The biaxial strain in the (001) plane required for a chosen minimum direct gap in CdSiP2 (I-42d)

The minimum direct gap of CdSiP2 (I-42d) depends on the biaxial strain in the (001) plane. We seek the setting that gives 2.14 eV, within 0.02 eV, using calculations with TASK in GPAW 26.7.0. The geometries were not optimized anew: they had been relaxed beforehand with HSE06. The admissible settings for a run are -1.5, -0.75, 0, +0.75 and +1.5 %. No other values can be treated.

At 0 %, the initial run gives 2.11 eV. The result lies below the target. To learn in which direction to move, we make a second run at +0.75 % and obtain 2.04 eV. The value has moved the wrong way, so the next setting, -1.5 %, lies on the other side. It gives 2.27 eV. The runs at -1.5 % and 0 % bracket the target. A calculation at -0.75 %, between these two, gives 2.19 eV. The search ends without a suitable setting. The results for -0.75 % and 0 %, which are adjacent settings, lie on either side of 2.14 eV, yet neither is within the tolerance. Of the two, 0 % comes closest, giving 2.11 eV. Interpolating linearly between them, one would reach the target at about -0.28 %.